We look for the biaxial strain in the (0001) plane at which Li7NbO6 (R3) has a band gap of 3.778 eV, within 0.006 eV, and run PBEsol calculations in VASP to find it. We pick the answer from -2, -1, 0, +1 and +2 %, because those are the only settings we can run.

The first run, at 0 %, gives 3.808 eV.

The value is too high. With only one run we cannot tell the direction, so a second run at -2 % follows and gives 3.869 eV.

A straight line through the last two points meets the target at roughly +1.0 %. At +1 %, the nearest setting, we get 3.780 eV.

That is close enough to the target of 3.778 eV, and the search ends.